The task is to find, among 8 crystals that contain carbon, a crystal whose mean nearest-neighbour distance is 2.210 Å to within 0.010 Å. I run PET-MAD-S 1.6 calculations in UPET 0.3.1 for one candidate after another.

For every candidate I already know the mean atomic mass, as the following table shows.

```
candidate   structure  mean atomic mass (u)
Li6SeC          P-6m2                    17
HfSi4C5           I-4                    35
Si4GeC3            Pm                    28
Hf2CN            Pmmn                    96
Ga4In3TlC6         Pm                    64
GeC         rock salt                    42
Ta3WC4           C2/m                    97
Zr3Ge2PbC2       Cmm2                    81
```

I choose the next candidate using a trend from earlier results: in crystals that contain carbon, a higher mean atomic mass mostly comes with a larger mean nearest-neighbour distance. For HfSi4C5, the first crystal I calculate, the result is 1.911 Å. The value falls short of the target, so I move to Ta3WC4, whose mean atomic mass of 97 u is higher. The calculation gives 2.212 Å. This candidate is the one I wanted, found after two runs.